Tuning the density of YCl3 (P6_3/m) by pressure

The target is a density of 3.55 g/cm³ for YCl3 (P6_3/m), with a tolerance of 0.01 g/cm³. The setting varied is the pressure. Each run uses r2SCAN in VASP. Calculations could be carried out at 0, 1, 2 and 3 GPa and at no other settings.

The starting point is 0 GPa. It gives 3.36 g/cm³. The result so far is too low. It is known that pressure raises the density. The next run therefore uses 2 GPa. It gives 3.55 g/cm³. The result falls within the tolerance. In total, the search took two runs.